The question here is which of 11 crystals of space group Cm has an effective hole mass of 0.30 mₑ, within 0.02 mₑ. The effective hole mass is calculated one candidate at a time with LDA in VASP 6.6.1. The crystal structures used here had been relaxed beforehand with r2SCAN. Previous calculations have established the minimum direct gap of each candidate. These values are collected here.

```
candidate,minimum direct gap (eV)
K2Na2H4SeS3,2.6
NaLiY2S4,1.7
CaCu2SnSe3S,0.4
Zn3HgSe2S2,0.3
NaLiY2Te4,1.0
Ba4Y2ScInSe10,1.3
MgZn2Te2Se,0.8
CaMg2ZnCd2Se6,1.3
NaLiY2Se4,1.4
BeCd4Te3Se2,0.4
Al5GaAs2P4,1.4
```

Since earlier results for crystals of space group Cm show that a larger minimum direct gap mostly goes with a larger effective hole mass, the minimum direct gap serves as a guide in this search. We start with Ba4Y2ScInSe10, which gives 0.44 mₑ. This is too high, so a crystal with a smaller minimum direct gap is next: MgZn2Te2Se, whose minimum direct gap is 0.8 eV. It gives 0.27 mₑ. From a linear estimate through the last two results, the target lies near a minimum direct gap of 0.9 eV. The closest remaining candidate is NaLiY2Te4, at 1.0 eV, which gives 0.29 mₑ. The search is complete after three runs, with this crystal as the result.